**Picking a crystal by its ionisation energy from films that contain oxygen**

In this exercise I search 10 films that contain oxygen for an ionisation energy of 6.88 eV, within 0.20 eV, calculating one candidate at a time with PBEsol in SIESTA.

The table below lists the mean nearest-neighbour distance of each candidate, taken from earlier calculations.

```
candidate,crystal structure,film,mean nearest-neighbour distance (Å)
MgZn3O4(010),Amm2,7.8 Å,1.90
Na3LiO2(111),–,"13 Å, Li at the surface",2.38
SnO2(100),Pbcn,9.6 Å,2.04
Ta2O5(001),C2/m,13.8 Å,1.89
CsClO4(001),F-43m,16.2 Å,1.78
BaLa2HfO6(001),–,"9 Å, La at the surface",2.17
LiAlO2(11-20),R-3m,7.0 Å,1.89
GeO2(0001),P3_121,13.3 Å,1.77
ZnCdO2(11-20),R3m,10.1 Å,1.98
Mg2ZnO3(10-10),P-3m1,10.4 Å,2.00
```

In earlier results for films that contain oxygen, the mean nearest-neighbour distance and the ionisation energy mostly move in opposite directions: a larger mean nearest-neighbour distance usually means a lower ionisation energy. I let this guide the search. The first candidate is BaLa2HfO6(001), and its ionisation energy comes out as 3.75 eV. The result is below the target. I therefore choose CsClO4(001), with a smaller mean nearest-neighbour distance of 1.78 Å, and get 6.96 eV. That fits 6.88 eV within the tolerance, and the search ends after two runs.